A search among crystals of three elements for a chosen minimum direct gap

Which of 12 crystals of three elements has a minimum direct gap of 2.0 eV, within 0.1 eV? We calculate the minimum direct gap with HSE06 in VASP 6.6.1, one candidate at a time. Before these calculations, all structures were relaxed with a different method, PBE+D3(BJ). The following table lists the candidates together with their known mean atomic mass.

```
candidate	structure	mean atomic mass (u)
SiSeS	P3m1	46.4
Al4Se3S	P3m1	47.1
Al2InN3	P-3m1	35.1
ZrSeS	P-3m1	67.4
ZrNCl	R-3m	46.9
AgSbBr4	P3m1	91.5
GaCuBr4	C2/m	75.5
MgGeO3	P4mm	29.0
PtSO	R3m	81.0
ScInO3	P3m1	41.6
ScGaO3	P3m1	32.5
ScAlO3	P3m1	24.0
```

We can use a trend from earlier results for crystals of three elements: those with a higher mean atomic mass mostly show a smaller minimum direct gap.

The search begins with ZrNCl, for which the minimum direct gap is 3.3 eV. The value is too high. GaCuBr4, whose mean atomic mass is higher at 75.5 u, comes next and gives 1.8 eV. A linear estimate from the last two results places the target near a mean atomic mass of 71.7 u. The nearest remaining candidate is ZrSeS (67.4 u), which yields 1.9 eV. This crystal meets the target within the tolerance, and no further candidates need to be checked.